This section identifies which of 11 crystals that contain strontium has an electronic permittivity of 2.311, within 0.200. We calculated candidates one by one with PBE in VASP 6.6.1. The table below lists the minimum direct gap of each candidate from earlier calculations.

```
candidate           minimum direct gap (eV)
Sr2TiSnO6 (P4/mbm)                     1.97
SrMg2Sb2 (P-3m1)                       1.50
SrO (rock salt)                        3.39
SrC2 (C2/c)                            2.62
SrMgF4 (P4/mmm)                        5.79
Sr2TiPbO6 (Amm2)                       1.69
BaSrZrSnO6 (I-4)                       3.76
SrCl2 (rutile)                         5.26
Sr2ScTaO6 (Pmm2)                       1.71
BaSr3F8 (Pm-3m)                        6.70
SrTi2SnO6 (P4/mmm)                     1.68
```

We guided the choice by a trend seen in earlier results for crystals that contain strontium. Those with a larger minimum direct gap mostly show a lower electronic permittivity.

Sr2TiSnO6 was calculated first. It gives 5.167.

To lower the result, we chose BaSrZrSnO6, whose minimum direct gap is larger (3.76 eV). This gives 4.497.

The result exceeds the target. SrCl2, with its larger minimum direct gap of 5.26 eV, gives 2.547.

A linear estimate places the target near a minimum direct gap of 5.44 eV. The closest remaining candidate is SrMgF4, with 5.79 eV, which gives 2.218.

Its value matches 2.311 within the tolerance, so this crystal is the one we looked for.